**Selecting among sheets that contain platinum by ionisation energy**

Which of 11 sheets that contain platinum has an ionisation energy of 5.754 eV, within 0.060 eV? To answer this, the ionisation energy is calculated with r2SCAN in GPAW 26.7.0 for one candidate after another.

The following table gives the mean nearest-neighbour distance of the candidates, based on earlier calculations.

| candidate | mean nearest-neighbour distance (Å) |
|---|---|
| HfPtS4 | 2.44 |
| PtTe2 | 2.68 |
| Pt2SnSe6 | 2.53 |
| HfPt2SnS8 | 2.43 |
| Pt2SnSe4S2 | 2.47 |
| Zr3PtSeS7 | 2.48 |
| Pt2SnS6 | 2.41 |
| PtSnTe4 | 2.74 |
| Pt2SnTe2Se2S2 | 2.51 |
| PtSn3S8 | 2.47 |
| ZrPtSe2S2 | 2.47 |

Earlier results for sheets that contain platinum show that those with a larger mean nearest-neighbour distance mostly have a lower ionisation energy. This guides the choice of candidates. The first candidate is PtSnTe4, and its ionisation energy comes out at 5.023 eV. That is too low. A candidate with a smaller mean nearest-neighbour distance is needed, so Pt2SnSe6 (2.53 Å) comes next and gives 5.759 eV. The result lies within the tolerance, which makes this the crystal the search set out to find.